At which biaxial strain in the (010) plane does the density of Ga3AlAs4 (Cm) come to 4.84 g/cm³, within 0.01 g/cm³? This is determined with GFN1-xTB in tblite 0.8.0. The accessible settings are limited to -4.5, -3, -1.5 and 0 %.

At 0 %, the first run yields 4.75 g/cm³.
−1.5 % is chosen next because the value is too low and stretching a crystal usually lowers its density. It gives 4.84 g/cm³.
The target of 4.84 g/cm³ is thus met within tolerance, after two runs.